# Tuning the mean nearest-neighbour distance of ZnGaAsS (R3m) by biaxial strain in the (0001) plane

Which biaxial strain in the (0001) plane gives ZnGaAsS (R3m) a mean nearest-neighbour distance of 2.3820 Å, within 0.0010 Å? Runs with r2SCAN in the unnamed code settle it. The available settings are -1.6, -0.8, 0, +0.8 and +1.6 %, and no others.

At -0.8 %, the first result is 2.3687 Å.

The value so far is too low. Since stretching a crystal usually moves its atoms apart, the next setting is 0 %, which gives 2.3756 Å.

A straight line through the last two results points to roughly +0.74 %. We take +0.8 %, the nearest setting available, and get 2.3825 Å.

That meets the target 2.3820 Å within the tolerance. Search complete after three runs.